The task was to find the biaxial strain in its plane at which the minimum direct gap of In2PBr (single layer) reached 0.98 eV, within 0.01 eV. This was answered with calculations using PBE+D3(BJ) in Quantum ESPRESSO 7.5. Only the settings -1.2, 0, +1.2 and +2.4 % were accessible to the calculations.

The first run, at +1.2 %, gave 0.85 eV.

The value was below the target. Since a single run gave no direction, we tried -1.2 % next, which gave 0.98 eV. The value fell within the tolerance around the target of 0.98 eV, which ended the search.